## Tuning the density of ZnSe (zinc blende) by share of Zn replaced by Be

This memo reports a search for the share of Zn replaced by Be at which ZnSe (zinc blende) has a density of 5.30 g/cm³, to within 0.04 g/cm³. All runs use PBEsol in GPAW. Runs are available only at 0, 25, 50, 75 and 100 %.

First, at 25 %: 5.18 g/cm³.

The result falls short of the target, and a single run cannot tell which way to move. At 0 %, the second run gives 5.37 g/cm³.

No available setting meets the target. Neighbours 0 % and 25 % bracket 5.30 g/cm³, yet both miss the tolerance. Closest: 0 %, at 5.37 g/cm³. Linear interpolation puts the target at about 9 %.